**Search for the pressure that sets the density of Pd3Se2 (R32)**

We determine, with HSEsol calculations in the unnamed code, the pressure that brings the density of Pd3Se2 (R32) to 9.030 g/cm³ within 0.030 g/cm³. Calculations are available only at 0, 2.5, 5, 7.5 and 10 GPa.

At 0 GPa, the first run yields 8.742 g/cm³.
It is known that pressure raises the density. With the value so far too low, the search moves to 5 GPa, which yields 9.104 g/cm³.
The runs at 0 GPa and 5 GPa lie on either side of the target. At 2.5 GPa, between them, the value is 8.930 g/cm³.
The results for 2.5 GPa and 5 GPa, two neighbouring settings, lie on either side of 9.030 g/cm³ and both miss the tolerance. The best available setting is 5 GPa, giving 9.104 g/cm³. By linear interpolation, the target corresponds to approximately 3.9 GPa.